This search looks for the pressure at which the minimum direct gap of ZrHfO4 (Cmmm) hits 3.74 eV to within 0.01 eV, using PBEsol as implemented in VASP 6.6.1. Calculations can be done at 0, 4, 8 and 12 GPa, and at no other setting.

Our first setting is 4 GPa. It gives 3.68 eV.

Too low, but one point says nothing about the direction. A second run at 0 GPa gives 3.61 eV.

Fitting a straight line to the last two runs gives an estimate of about 7.4 GPa. We take 8 GPa, as close as we can get, and obtain 3.74 eV.

That is within the tolerance, so the search ends here.